At what biaxial strain in the (010) plane does the volume per atom of W3MoS8 (Imm2) reach 17.47 Å³, within 0.06 Å³? Calculations with GFN1-xTB in tblite 0.8.0 answer this. No setting other than -2, -1, 0, +1 and +2 % is open for a run.

The search starts at -2 %. The result there is 16.59 Å³. A value that is too low calls for a change of setting. It is known that stretching a crystal usually gives it more volume. This points to 0 %. With 0 %, the value is 17.16 Å³. A straight line through the last two runs reaches the target at about +1.1 %. The nearest available setting is +1 %. It gives 17.44 Å³. That is within the allowed distance from 17.47 Å³. The search is complete.